# The maximum zone-centre phonon frequency without LO shift across crystals of three elements: a search for a set value

The aim is to identify, among 8 crystals of three elements, a crystal whose maximum zone-centre phonon frequency without LO shift is 600.1 cm⁻¹ within 20.0 cm⁻¹. Candidates are calculated sequentially with PBE, using VASP. For each candidate, the volume per atom from earlier calculations is given in the following table.

\begin{tabular}{lr}
\hline
candidate & volume per atom (Å³) \\
\hline
TaAlN (P4/nmm) & 13.4 \\
ZrTiO4 (P-4m2) & 10.9 \\
SrTiO3 (Imma) & 12.2 \\
YSc4N5 (C2/m) & 12.2 \\
Pb5SeS4 (C2/m) & 27.7 \\
CdPt2Sn (P-6m2) & 20.8 \\
ZrVSi2 (Cmmm) & 15.5 \\
LiPSe2 (Cm) & 20.8 \\
\hline
\end{tabular}

The selection relies on a trend seen in earlier results for crystals of three elements: a larger volume per atom mostly accompanies a lower maximum zone-centre phonon frequency without LO shift.

1. Starting with ZrTiO4, the calculated maximum zone-centre phonon frequency without LO shift is 652.7 cm⁻¹.
2. The result is too high. The next candidate therefore has a larger volume per atom: SrTiO3, at 12.2 Å³, which gives 790.0 cm⁻¹.
3. For SrTiO3, the result departs from the target instead of approaching it. This indicates that the volume per atom does not account for everything. The search continues nonetheless. Since the value exceeds the target, the search moves to a larger volume per atom and takes ZrVSi2 (15.5 Å³). Its result is 364.7 cm⁻¹.
4. Joining the two latest results by a straight line gives a volume per atom of roughly 13.7 Å³ for the target. Among those left, TaAlN, with 13.4 Å³, lies nearest. Its result is 613.2 cm⁻¹.

This meets the target within the tolerance, and the crystal sought is thus identified.